### Finding the share of Nb replaced by Ta at which Nb2N (P-31m) reaches a target lattice parameter c

The question addressed here is which share of Nb replaced by Ta brings the lattice parameter c of Nb2N (P-31m) to 4.9511 Å, to within 0.0020 Å, and it is answered by a series of PBEsol calculations with VASP. Within the present set of calculations, the setting can take only the values 0, 33.3, 50, 83.3 and 100 %, and values in between are not accessible.

A first calculation at 100 % gives a value of 4.9167 Å. The extreme setting used in the first run produced a value that was too low, which leaves only one side of the range open. The run with 83.3 % follows and gives 4.9235 Å. A linear estimate based on the two latest runs puts the target near 16 %. Running at 0 %, the nearest available setting, we obtain 4.9502 Å. Since this falls inside the tolerance, the search ends, after three runs in total.